The question addressed is which biaxial strain in the (11-20) plane gives Zn6Hg2SeS7 (P3m1) a band gap of 0.763 eV to within 0.004 eV. The answer comes from a series of PBE calculations in VASP. The available settings are -2, -1, 0, +1 and +2 %, and runs at any other setting are not possible.

The initial run is made at 0 % and returns 0.754 eV. This is too low, and a single run does not show which way the setting should move, so a second run follows at +2 %. It gives 0.569 eV.

The value moved away from the target, so the next run is made on the other side, at -1 %, giving 0.776 eV. Because the results for the neighbouring settings -1 % and 0 % bracket the target of 0.763 eV without either lying within the tolerance, no setting is selected. The nearer one is 0 %, which gives 0.754 eV. A straight line through both results meets the target at approximately -0.4 %.